Finding the biaxial strain in the (100) plane that gives Al2Ni (C2/m) a target strain normal to the plane

The task was to determine at which biaxial strain in the (100) plane Al2Ni (C2/m) has a strain normal to the plane of −0.926 % to within 0.090 %. I answered it with PET-MAD-S 1.6 runs in UPET. In this setup, runs are possible only at -1.5, -0.75, +0.75 and +1.5 %.

At −1.5 %, the first result was 0.957 %.

So far the result is too high. It is known that a crystal that is stretched in a plane usually gets thinner across it. On that basis I continued with −0.75 %, which gave 0.469 %.

From a straight line through the last two runs I expected the target near +1.39 %. The run at +1.5 %, the nearest setting, gave −0.896 %.

The result lies within the tolerance of the target, so no further runs are needed.